Which of the 11 crystals of space group P3m1 has a longitudinal speed of sound of 5.45 km/s? A result within 0.09 km/s is accepted, and the longitudinal speed of sound is obtained for each candidate separately from Stillinger-Weber calculations in LAMMPS. The volume per atom of each candidate is known from earlier calculations and is listed in the table below.

\begin{tabular}{lr}
\hline
candidate & volume per atom (Å³) \\
\hline
Cd3Hg3Te4Se2 & 31.674 \\
CdHgS2 & 24.984 \\
Cd4Hg2Te3Se3 & 30.727 \\
CdHgTeSe & 30.671 \\
Zn5CdTeS5 & 22.030 \\
Zn2Cd4Se3S3 & 24.518 \\
Zn4TeS3 & 22.195 \\
Zn2Cd2TeS3 & 24.206 \\
Hg3SeS2 & 26.072 \\
CdZnS2 & 22.160 \\
Zn3CdTeS3 & 23.299 \\
\hline
\end{tabular}

For crystals of space group P3m1, earlier results indicate that the longitudinal speed of sound is mostly lower where the volume per atom is larger. This trend is used in choosing the next candidate. The search is begun with Zn2Cd4Se3S3, for which 4.64 km/s is obtained. Since the result falls short of the target, the next candidate should have a smaller volume per atom. Zn5CdTeS5 is chosen (22.030 Å³), and 5.56 km/s is obtained. If the last two results are joined by a straight line, the target corresponds to a volume per atom of roughly 22.327 Å³. Among those not yet calculated, Zn4TeS3 (22.195 Å³) is nearest, and the result is 5.84 km/s. For Zn4TeS3, the value departs from the target instead of approaching it, which shows that the volume per atom is not the only factor. The search goes on. Since the result exceeds the target, the next candidate should have a larger volume per atom. Zn3CdTeS3 is chosen (23.299 Å³), and 5.51 km/s is obtained. The crystal sought has thus been found, after four runs.